We have 10 crystals of three elements. We want one with a net spin moment per atom of 0.979 μB, give or take 0.060 μB. Each candidate is calculated separately with PBE in Quantum ESPRESSO. First, the known values. Earlier calculations give each candidate's density of states near the Fermi level, as listed here.

| candidate | structure | DOS within 0.2 eV of the Fermi level (states/eV per atom) |
|---|---|---|
| CoCu3N | R3m | 0.71 |
| CsMn2Bi2 | I4/mmm | 0.77 |
| Fe3CoB2 | Fmm2 | 0.75 |
| Fe2CoNi | I4/mmm | 1.00 |
| Fe2NiPt | P2/m | 0.88 |
| CrMoO6 | P4/mmm | 0.48 |
| MnAgP | P-62m | 0.80 |
| VFeN2 | P-4m2 | 0.74 |
| FeNi3B2 | Fmm2 | 0.80 |
| HfV2O6 | C222 | 0.24 |

Earlier results give us a hint for crystals of three elements. Those with a higher density of states near the Fermi level mostly have a larger net spin moment per atom as well. We let this guide the choice.

The search begins with Fe3CoB2. Its net spin moment per atom is 1.117 μB. That is too high. So we want a crystal whose density of states near the Fermi level is lower. We take CoCu3N, with a density of states near the Fermi level of 0.71 states/eV per atom. It gives 0.123 μB. The result is too low, so the next density of states near the Fermi level should be higher. VFeN2 has 0.74 states/eV per atom. It gives 0.175 μB. Look at the window first. By our rule and the results, the density of states near the Fermi level we want sits between 0.74 states/eV per atom and 0.75 states/eV per atom. Now look at what is left to try. Nothing untried lands between those two values. The nearest result came from Fe3CoB2, with 1.117 μB.